Among 8 crystals of the CsCl type, we look for one with an elastic constant C11 of 166.1 GPa, within 7.0 GPa, calculating the elastic constant C11 with vdW-DF-cx in SIESTA for one candidate at a time.

For reference, the table below lists the volume per atom of each candidate, taken from earlier calculations.

```
candidate  volume per atom (Å³)
FeRh                       13.2
LuAu                       21.0
VRu                        13.3
LuMg                       25.0
MnCo                       11.2
VFe                        11.5
AlCo                       11.5
VMn                        11.5
```

Among crystals of the CsCl type, a larger volume per atom has mostly gone together with a lower elastic constant C11 in earlier results. This trend guides which candidate we try next. The search starts with VFe, which gives 306.0 GPa. This is too high, so we turn to a crystal with a larger volume per atom: VRu, whose volume per atom is 13.3 Å³. It gives 333.7 GPa. VRu does not follow the rule of thumb: its result lies further from the target, so the volume per atom is not the whole story. The search continues. Since the value is too high, the next candidate should have a larger volume per atom. We chose LuAu, with 21.0 Å³, and found 168.5 GPa. This is close enough to 166.1 GPa to satisfy the tolerance, and we take this crystal as the result.